**Finding the biaxial strain in its plane that gives In4Se3S (single layer) a target band gap**

Calculations with PBE, done in VASP 6.6.1, are used to find the biaxial strain in its plane at which the band gap of In4Se3S (single layer) comes to 1.071 eV, within a tolerance of 0.020 eV. For reference, the available settings are 0, +0.8, +1.6 and +2.4 %, and no others.

A first run is made at 0 %. The result is 1.454 eV. A value above the target at the outermost setting leaves settings on one side only. The next, +1.6 %, yields 1.192 eV.

The last two points define a straight line that meets the target at about +2.34 %. At +2.4 %, the closest available setting, the value is 1.065 eV. This lies within the tolerance, so the search ends after three runs.